Which of the films that contain scandium has the desired ionisation energy?

Our goal is an ionisation energy of 7.1 eV, within 0.2 eV, and the candidates are 9 films that contain scandium. Each is calculated separately with PW91 using VASP 6.6.1. The structures used here were not relaxed with the same method but had been relaxed beforehand with PBEsol.

Each candidate's band gap is available from earlier calculations, and the table that follows sets these values side by side.

```
candidate         crystal structure                     film  band gap (eV)
ScAlN2(010)                    C2/m                    7.6 Å           0.70
Sc2O3(0001)                   P-3m1                    5.5 Å           3.97
ScAlO3(11-20)                   R3c                   10.1 Å           3.92
Sc2Al5N7(110)                     –  11 Å, Sc at the surface           1.56
Sc2GeTe2Se2(010)               Imm2                    8.5 Å           0.56
YScN2(010)                     C2/m                    8.3 Å           0.28
Sc2AlN3(100)                 Cmc2_1                   16.0 Å           0.89
Ba9Sc2GaN9(0001)                  –   8 Å, Sc at the surface           0.39
ScInN2(11-20)                  P3m1                    5.3 Å           0.92
```

The choice of candidates is guided by what earlier results show for films that contain scandium, namely that those with a larger band gap mostly have a higher ionisation energy.

We start with Sc2Al5N7(110), for which the calculation gives 3.5 eV. The result falls short of the target. We therefore choose Sc2O3(0001), with its larger band gap of 3.97 eV, and the calculation gives 7.1 eV. This is within the tolerance around the target of 7.1 eV, so the crystal sought has been found.